## Adjusting the share of Au replaced by Ag to set the formation energy of RbAuC2N2 (R-3)

For RbAuC2N2 (R-3), the aim was to find the share of Au replaced by Ag at which the formation energy came to −0.1610 eV/atom, to within 0.0050 eV/atom. This was done by calculations with PET-OMat-S, using UPET. No settings other than 0, 33.3, 66.7 and 100 % could be used for the runs.

Starting at 66.7 %, the calculation gave −0.1336 eV/atom. The value was too high. Since one run alone did not indicate the direction, a second one followed at 0 %, giving −0.1939 eV/atom.

A straight line through the last two runs reached the target at about 36 %. The nearest available setting was 33.3 %, which gave −0.1641 eV/atom. This lay within the tolerance of the target, and the search ended there after three runs.